The minimum direct gap of sheets that contain tellurium: locating a crystal with a wanted value

The task is to find which of 12 sheets that contain tellurium has a minimum direct gap of 0.47 eV, within 0.03 eV. For this, the minimum direct gap of one candidate after another is calculated with PBE+D3(BJ), using GPAW 26.7.0. From earlier calculations, the mean nearest-neighbour distance is already available for every candidate. These values are shown below.

| candidate | form | mean nearest-neighbour distance (Å) |
|---|---|---|
| BiSbTe3 | parallel, Te over a deeper Te | 3.0513 |
| SbAsTeSe2 | 3 layers | 2.7746 |
| BiSb7Te12 | 2 layers | 3.0174 |
| Hf3TeS5 | single layer | 2.5811 |
| Sn4TeSe4S3 | single layer | 2.6675 |
| Ga5InTe6 | 2 layers | 2.5922 |
| GaInTeSe | turned 180°, Te over In | 2.6427 |
| Pt2TeSeS2 | single layer | 2.4942 |
| Bi2TeSe2 | parallel, Se over Bi | 2.9395 |
| BiSb3Te2Se4 | single layer | 2.8427 |
| PdPtTe2Se2 | single layer | 2.5878 |
| BiSbTe2S | parallel, Te over S | 2.9590 |

From earlier results it is known that, for sheets that contain tellurium, the minimum direct gap is mostly smaller when the mean nearest-neighbour distance is larger. This rule, which is limited to sheets that contain tellurium, is followed here.

A value of 0.88 eV is obtained for PdPtTe2Se2, the first candidate. The result lies above the target. For this reason BiSb3Te2Se4 is taken next, as its mean nearest-neighbour distance is larger (2.8427 Å). A value of 1.15 eV is obtained. The result for BiSb3Te2Se4 has moved away from the target, against the rule of thumb. So mean nearest-neighbour distance is not all that counts, and the search is continued. A larger mean nearest-neighbour distance should bring the value down, so BiSb7Te12 is chosen, with 3.0174 Å. Its result is 0.44 eV. The crystal that was sought has thus been found.